**Volume per atom of Mg3ZnO4 (Pm-3m) as a function of biaxial strain in the (001) plane**

This entry tracks a search over biaxial strain in the (001) plane for Mg3ZnO4 (Pm-3m). The target is a volume per atom of 9.639 Å³ within 0.020 Å³, and each run uses PBE in VASP 6.6.1. Available settings for the runs: -1, 0, +1 and +2 %, and no others.

Run 1, at 0 %, comes out at 9.750 Å³.

Because stretching a crystal usually gives it more volume, a value that is too high means stepping toward −1 %. Result: 9.635 Å³.

Close enough to 9.639 Å³. Done after two runs.